We want the biaxial strain in the (001) plane at which Ag3SnP7 (P2_1/m) has an effective hole mass of 0.585 mₑ, give or take 0.004 mₑ. The runs below use r2SCAN in VASP 6.6.1. The settings available are 0, +1, +2 and +3 %. No other values can be run.

Starting at 0 %, the run gives 0.572 mₑ.

Too low on the first try, and that try was already at one end of the range. So the remaining candidates all lie on one side, and the next run uses +1 %, giving 0.592 mₑ.

So the search finishes without a setting that works. The target 0.585 mₑ lies between the values for the adjacent settings 0 % and +1 %, and neither is within tolerance. +1 % is the nearer of the two at 0.592 mₑ. Drawing a straight line between them gives an estimate of about +0.7 %.